The hunt through crystals that contain selenium for a given minimum direct gap

Among 13 crystals that contain selenium, we look for one whose minimum direct gap is 1.52 eV, give or take 0.05 eV, using WC in FLEUR MaX-R8.1 to calculate one candidate after another. The atomic positions and cell shapes were taken from PBEsol relaxations done beforehand.

What is known in advance is the mean atomic mass of each candidate, given in the following table.

| candidate | structure | mean atomic mass (u) |
|---|---|---|
| In4SeS3 | Pm | 79.3 |
| La2Se3 | P-3m1 | 102.9 |
| LiYSe2 | R-3m | 63.4 |
| Bi4Te3Se3 | C2 | 145.6 |
| VCu3Se4 | P-43m | 69.7 |
| MgZn3Se2S2 | P3m1 | 55.3 |
| MgPbSe2 | R-3m | 97.4 |
| MgPb2SeS2 | P3m1 | 97.0 |
| NbCu3Se4 | P-43m | 74.9 |
| Pb6Te3Se2S | C2/m | 151.3 |
| Cd2Pb2SeS3 | P3m1 | 101.8 |
| MgZnSe2 | P-4m2 | 61.9 |
| CdPbSeS | R3m | 107.7 |

Among crystals that contain selenium, a higher mean atomic mass has mostly gone with a smaller minimum direct gap in earlier results, and the search uses this to pick candidates.

Calculated first, Bi4Te3Se3 yields a minimum direct gap of 0.49 eV. The value falls short, which calls for a lower mean atomic mass. Next comes MgPb2SeS2, with 97.0 u, and it yields 1.52 eV. The value lies within the tolerance, which makes this crystal the answer to the search.